Screening of crystals that contain tellurium for a target band gap

Which of 8 crystals that contain tellurium has a band gap of 3.066 eV, within 0.090 eV? Candidates are calculated one after another with G0W0@PBE, run in VASP. Relaxation of the structures was done earlier, with PBE, a different method.

For guidance, the already known mean atomic mass of every candidate is tabulated below.

```
candidate,structure,mean atomic mass (u)
Ge2Pb2TeSe3,Cm,115.5
BeTe,wurtzite,68.3
Ga4TeSeS2,Pm,68.7
ZnTe,P6_222,96.5
SrLi3GaTe4,P-43m,76.5
SrLi4Te2Br2,P4/mmm,58.9
Sc2BeP2Te,P-6m2,48.1
MgTe,rock salt,76.0
```

Among crystals that contain tellurium, a higher mean atomic mass has mostly gone with a smaller band gap in earlier results. The choice is guided by this.

The search starts with Ge2Pb2TeSe3, for which a band gap of 0.443 eV is obtained. Below target, so the next candidate has a lower mean atomic mass: BeTe at 68.3 u, giving 3.068 eV. The target of 3.066 eV is met by this crystal. The search is complete after two runs.